There are 13 films that contain tantalum to choose from. We want one whose density of states near the Fermi level is 0.424 states/eV per atom, to within 0.030 states/eV per atom. The density of states near the Fermi level is calculated for each candidate in turn, with VASP at the PBEsol level. The table below shows the mean nearest-neighbour distance for each candidate. These values come from earlier calculations.

\begin{tabular}{lrrr}
\hline
candidate & crystal structure & film & mean nearest-neighbour distance (Å) \\
\hline
TaSnS2(11-20) & P6\_3/mmc & 6.6 Å & 2.4834 \\
TaNbC2(110) & P4/mmm & 6.7 Å & 2.1539 \\
TiTa2Ru3(101) & P4/mmm & 8.7 Å & 2.5768 \\
Ta2MoCN2(010) & Amm2 & 18.2 Å & 2.0355 \\
Ta2NbC3(001) & Cmcm & 6.7 Å & 2.1483 \\
TiTaC(11-20) & P3m1 & 7.6 Å & 2.0687 \\
YTaSi2(010) & Pmc2\_1 & 15.9 Å & 2.5667 \\
Ta2NbMo3(010) & – & 14 Å, Nb at the surface & 2.7147 \\
TaWMo2Si8(010) & Cmm2 & 3.9 Å & 2.4839 \\
TaWMo3(010) & Cm & 4.5 Å & 2.5511 \\
HfTa4C5(100) & C2/m & 9.1 Å & 2.1065 \\
Ta2Nb2CN3(010) & C2/m & 6.0 Å & 2.0662 \\
TaAlNiRu(110) & P4mm & 4.2 Å & 2.4772 \\
\hline
\end{tabular}

Earlier results for films that contain tantalum show a trend. Those with a larger mean nearest-neighbour distance mostly have a higher density of states near the Fermi level. We use this to guide the choice.

The search begins with Ta2NbC3(001), which gives 0.356 states/eV per atom. Below target. The next choice is TaNbC2(110), with a larger mean nearest-neighbour distance of 2.1539 Å. Its result is 0.410 states/eV per atom. The result is close enough to the target. So this crystal is the one we wanted.